Setting the ionisation energy of ZrSn3S8 (single layer) through control of biaxial strain in its plane

At which biaxial strain in its plane the ionisation energy of ZrSn3S8 (single layer) reaches 7.054 eV, within 0.020 eV, is determined below by a series of r2SCAN calculations in GPAW 26.7.0. The available runs are restricted to the settings -2.4, -1.2, 0, +1.2 and +2.4 %.

The initial run is made at 0 % and gives 6.978 eV. The value is too low, but one run alone does not indicate the direction of change, so a second run follows at +2.4 %, giving 7.117 eV.

A straight line through the last two runs reaches the target at about +1.3 %. The nearest available setting is +1.2 %, which gives 7.052 eV. This meets the target within the tolerance, and the search is concluded.